Tuning the density of states near the Fermi level of Pd (fcc) by biaxial strain in the (110) plane

For Pd (fcc), we look for the biaxial strain in the (110) plane that brings the density of states near the Fermi level to 2.03 states/eV per atom, allowing a tolerance of 0.01 states/eV per atom. Each run is a calculation with PBEsol in GPAW 26.7.0. The calculations are limited to a fixed set of settings, namely -3, -2, -1 and 0 %, and no values in between are available.

We begin at −3 % and obtain 1.93 states/eV per atom. The first run used a setting at one end of the available range, and its value came out too low. Only settings on one side remain, so the next run uses −1 %. It gives 2.10 states/eV per atom. If we draw a straight line through the last two points, it meets the target near −1.8 %. We take −2 %, the closest setting we have, and obtain 2.03 states/eV per atom. This is within the tolerance, and the search is complete after three runs.